Which of the crystals that contain magnesium has the wanted mean nearest-neighbour distance

Which of 12 crystals that contain magnesium reaches a mean nearest-neighbour distance of 3.075 Å, within 0.050 Å? PBE calculations in VASP test one candidate at a time.

Known mean atomic mass of the candidates:

```
candidate	mean atomic mass (u)
MgZn4Cd3Se8 (P3m1)	78.43
MgGeO2 (P2_1/m)	32.23
MgAl4CdS8 (F-43m)	35.79
Mg2Cu3O5 (C2/m)	31.92
Mg2SiSnN4 (I-4)	31.43
MgZn3Ge2Sn2N8 (P1)	44.70
MgCdAg2 (P4/mmm)	88.11
Mg3Zn2CdSe3S3 (Cm)	54.10
KMgBi (P4/nmm)	90.79
Mg2HgO3 (Immm)	49.53
Mg3TeO2 (P-3m1)	38.75
MgCu3O4 (P-43m)	34.87
```

Earlier results for crystals that contain magnesium show that a higher mean atomic mass mostly goes with a larger mean nearest-neighbour distance, which guides the choice.

1. First up is KMgBi, at 3.246 Å.
2. This is too high. The next candidate should have a lower mean atomic mass. MgZn4Cd3Se8, at 78.43 u, gives 2.530 Å.
3. A straight line through the last two results puts the target at a mean atomic mass of about 87.84 u. Of those left, MgCdAg2 comes nearest (88.11 u) and gives 2.917 Å.

Search closed without a match. The results so far and the search rule place the wanted crystal at a mean atomic mass between 88.11 u and 90.79 u, but none of the untried candidates falls in that range. The closest result was that of MgCdAg2, at 2.917 Å.